Screening films that contain gallium by ionisation energy

Which of 10 films that contain gallium has an ionisation energy of 5.5 eV, within 0.1 eV? To answer this, rev-vdW-DF2 calculations in CP2K 2026.2 were run for one candidate at a time. All structures were taken from prior relaxations with PBE.

Values of band gap for all candidates were available from earlier calculations and are tabulated below.

| candidate | crystal structure | film | band gap (eV) |
|---|---|---|---|
| Ga5AsP4(010) | Cm | 3.9 Å | 1.805 |
| GaSb(110) | zinc blende | 4.4 Å | 0.869 |
| Ga4InAs2P3(11-20) | R3m | 4.0 Å | 1.720 |
| Ga2InN3(010) | Imm2 | 15.0 Å | 0.700 |
| GaCuSe2(110) | I-42d | 8.0 Å | 0.972 |
| Al2GaSbAs2(11-20) | P3m1 | 8.4 Å | 0.965 |
| CaGa2As2(11-20) | R-3m | 8.1 Å | 0.157 |
| Al2Ga2Sb3As(11-20) | R3m | 10.8 Å | 0.623 |
| AgGaS2(110) | I-42d | 6.1 Å | 1.822 |
| GaP(10-10) | wurtzite | 13.5 Å | 1.323 |

Earlier data on films that contain gallium linked a larger band gap with a higher ionisation energy in most cases. This relation, limited to films that contain gallium, directed the search. Candidate 1, GaSb(110), gave an ionisation energy of 4.9 eV. Too low. A larger band gap was sought, and Ga4InAs2P3(11-20), at 1.720 eV, gave 5.4 eV. This crystal met the target, so the search stopped here.